### Density of BiSbTe2Se (R3m) as a function of share of Se replaced by S

Task: find the share of Se replaced by S at which BiSbTe2Se (R3m) has a density of 6.830 g/cm³, give or take 0.010 g/cm³. Each run uses MACE-MPA-0+D3(BJ) in MACE 0.3.16. Only a fixed set of settings is allowed: 0, 33.3, 66.7 and 100 %.

To begin, we take 66.7 %. This yields 6.928 g/cm³. That is too high. One run cannot show which way to go, so we try a second setting, at 0 %. It gives 7.123 g/cm³. The last step was in the wrong direction. We try 100 % instead, on the other side, which gives 6.827 g/cm³. This is within the tolerance, so the search ends. To hit 6.830 g/cm³ exactly, one would need about 99.0 %, by interpolation between the runs.

All of these runs are collected in the following table. They appear in the order they were carried out.

```
share replaced (%)	density (g/cm³)
66.7	6.928
0	7.123
100	6.827
```